**Matching the mean nearest-neighbour distance of CsRbLi4Cl6 (C2/m) to a target by changing the biaxial strain in the (001) plane**

At which biaxial strain in the (001) plane does the mean nearest-neighbour distance of CsRbLi4Cl6 (C2/m) reach 2.577 Å, within 0.001 Å? We answer this with SevenNet-l3i5 calculations in SevenNet. The choice of setting is limited to -1, -0.5, 0, +0.5 and +1 %.

The search begins at −0.5 %, which gives 2.584 Å. The current result is too high. It is known that stretching a crystal usually moves its atoms apart. This points to −1 %, which gives 2.577 Å. At −1 %, the result of 2.577 Å lies within tolerance of the target. The search ends here.